**The formation energy of ZrPtSi2 (Pmn2_1) as a function of share of Si replaced by Ge**

At which share of Si replaced by Ge does the formation energy of ZrPtSi2 (Pmn2_1) come to -0.6432 eV/atom, within 0.0080 eV/atom? We answer this with PBE calculations in CP2K. Calculations are available only at 0, 25, 50, 75 and 100 %.

Starting at 75 %, we obtain -0.5868 eV/atom. With the value too high and only one point available, the direction is unclear. A second run at 100 % gives -0.5602 eV/atom. From the last two runs, a linear estimate puts the target at about 22 %. The closest available setting is 25 %, which gives -0.6580 eV/atom. The runs at 25 % and 75 % enclose the target. We therefore choose 50 %, between them, which gives -0.6204 eV/atom. The target of -0.6432 eV/atom lies between the results for 25 % and 50 %, which are neighbouring settings, but neither is within the tolerance. The closer one is 25 %, with -0.6580 eV/atom. Linear interpolation between the two reaches the target at about 35 %.